Goal: find the pressure at which SiGe15 (Pm) has a volume per atom of 21.806 Å³, give or take 0.050 Å³. Method: PET-MAD-S 1.6 in UPET 0.3.1. Calculations were possible at 0, 1, 2 and 3 GPa, and at no other settings.

The first calculation, at 0 GPa, gives 22.780 Å³.

Pressure lowers the volume per atom. Given that the value is too high, 1 GPa is the sensible next setting, and it gives 22.431 Å³.

Drawing a straight line through the last two results puts the target near 2.8 GPa. I ran the nearest setting, 3 GPa, and got 21.823 Å³.

That meets the target of 21.806 Å³ within the tolerance. The search is finished.